# Search among films with (010) faces that contain oxygen for a target ionisation energy

The task is to find which of 9 films with (010) faces that contain oxygen has an ionisation energy of 9.20 eV, to within 0.20 eV. The ionisation energy is calculated for one candidate at a time with HSE06@PBE in GPAW 26.7.0. Before these calculations, all structures had been relaxed using PBEsol. The band gap of each candidate is known from earlier calculations and is listed below.

<table>
<tr><th>candidate</th><th>crystal structure</th><th>film</th><th>band gap (eV)</th></tr>
<tr><td>SiO2(010)</td><td>Pna2_1</td><td>7.1 Å</td><td>5.50</td></tr>
<tr><td>Li2PdO2(010)</td><td>Immm</td><td>5.7 Å</td><td>3.03</td></tr>
<tr><td>SrSnO2(010)</td><td>P2_1/m</td><td>4.4 Å</td><td>3.01</td></tr>
<tr><td>CaCdS2O8(010)</td><td>Amm2</td><td>6.9 Å</td><td>5.77</td></tr>
<tr><td>SiGeO4(010)</td><td>P2_1/c</td><td>4.3 Å</td><td>5.00</td></tr>
<tr><td>SrSO3(010)</td><td>P2_1/m</td><td>7.9 Å</td><td>5.32</td></tr>
<tr><td>YNbO4(010)</td><td>C2/c</td><td>10.9 Å</td><td>5.44</td></tr>
<tr><td>HfSnO4(010)</td><td>P2_1/c</td><td>9.6 Å</td><td>4.09</td></tr>
<tr><td>Pb3C3S2O7(010)</td><td>–</td><td>8 Å, S at the surface</td><td>3.28</td></tr>
</table>

The selection draws on earlier results for films with (010) faces that contain oxygen, in which a larger band gap has mostly been accompanied by a higher ionisation energy.

Pb3C3S2O7(010) was calculated first and gives 6.29 eV. The value falls short of the target. We therefore moved to SiGeO4(010), whose band gap is larger at 5.00 eV, and obtained 10.04 eV. The value exceeds the target. We therefore moved to HfSnO4(010), whose band gap is smaller at 4.09 eV, and obtained 9.10 eV. That identifies the crystal sought. The search is complete after three runs.